Calculations with PBE in VASP 6.6.1 were used to find the pressure giving MgAl2GeC (P3m1) a density of 3.63 g/cm³, within 0.01 g/cm³. The set of settings was fixed in advance at 0, 1.5, 3, 4.5 and 6 GPa, so runs could be made at these values only.

The first run, at 1.5 GPa, gave 3.51 g/cm³.

With the value so far too low, the search moved to the side indicated by the physics, because pressure raises the density. The run at 3 GPa gave 3.57 g/cm³.

A linear estimate from the last two runs put the target at about 4.5 GPa. The run was made at 4.5 GPa, the nearest available, and gave 3.63 g/cm³.

This was within the tolerance, and the search ended after three runs.